The aim is to find, among 12 crystals that contain sulfur, a crystal whose band gap is 1.386 eV to within 0.060 eV. Candidates were calculated one after another using PBEsol+D3 in GPAW. Before these calculations, all structures were relaxed with r2SCAN. The following table gives the previously known mean atomic mass for every candidate.

```
candidate,mean atomic mass (u)
CsK5S6 (Amm2),43.4
AgGaS2 (P3m1),60.4
GaAgSeS (I2_12_12_1),72.2
ZnCdSeS (P3m1),72.2
Na2HgS2 (I4/mmm),62.1
ZnHgTeS (R3m),106.4
InCd2CuS4 (I-42m),66.4
CdHgTeS (R3m),118.2
KS (P-62m),35.6
CdCu2SiS4 (Ama2),49.5
ZnCd2Hg3Te3S3 (Cm),114.2
ZnHgTeS (P3m1),106.4
```

In earlier results for crystals that contain sulfur, crystals with a higher mean atomic mass have mostly shown a smaller band gap. This observation is used to choose among the candidates.

Starting with ZnHgTeS (R3m), the result is 0.000 eV.

As the result falls short of the target, the search moves to a lower mean atomic mass. The next candidate, KS (35.6 u), yields 1.388 eV.

This is the crystal that was looked for, and the search concludes after two runs.